Which biaxial strain in the (001) plane yields a density of 6.007 g/cm³ (within 0.006 g/cm³) for TaAlSiGeO8 (I-4m2)? We answer with r2SCAN calculations in VASP 6.6.1. The set of possible settings consists of -0.5, 0, +0.5 and +1 % and nothing in between.

We begin with +0.5 %. The result is 5.968 g/cm³. The current result is too low. We use the fact that stretching a crystal usually lowers its density and choose -0.5 % as the next setting. This run gives 6.044 g/cm³. Through the last two results, a straight line hits the target near -0.01 %. At 0 %, the nearest setting we can use, we get 6.006 g/cm³. This matches the target 6.007 g/cm³ within the tolerance, so no further run is needed. The search uses three runs.